## Selecting among crystals that contain bromine a crystal with a prescribed band gap

Using rev-vdW-DF2 in VASP, the band gap is calculated for one candidate after another, in order to find which of 13 crystals that contain bromine reaches 0.7 eV within 0.1 eV. For each candidate, the formation energy has already been calculated. The values are as follows.

| candidate | structure | formation energy (eV/atom) |
|---|---|---|
| CdSnI3Br | Cm | -0.8804 |
| Si3GeP4Br4 | C2 | -0.0812 |
| CdSnIBr3 | Cm | -0.9863 |
| SnPbBr6 | P312 | -0.9685 |
| GaCBr | P-3m1 | -0.0509 |
| HgBr | rock salt | -0.3383 |
| InAuBrCl | Amm2 | -0.5305 |
| PdBr2 | C2/c | -0.5069 |
| MnWP2Br2 | P-6m2 | -0.3244 |
| VFeBr6 | R3 | -0.9024 |
| W4As4I3Br | Pm | 0.0818 |
| CoBr3 | P6_3/mcm | -0.6170 |
| BeBr2 | Ibam | -1.2543 |

The choice is guided by earlier results for crystals that contain bromine: where the formation energy is higher, the band gap mostly takes a smaller value.

The search begins with GaCBr. Its band gap is calculated to be 0.0 eV.

As the value falls short of the target, the next candidate should have a lower formation energy. This is MnWP2Br2, at -0.3244 eV/atom, which gives 0.0 eV.

The value is too low. Taking InAuBrCl next, whose formation energy is -0.5305 eV/atom and thus lower, gives 0.0 eV.

The result lies below the target. The next choice is therefore CoBr3, whose formation energy of -0.6170 eV/atom is lower. Its result is 0.7 eV.

This crystal is therefore the one sought, and the search ends.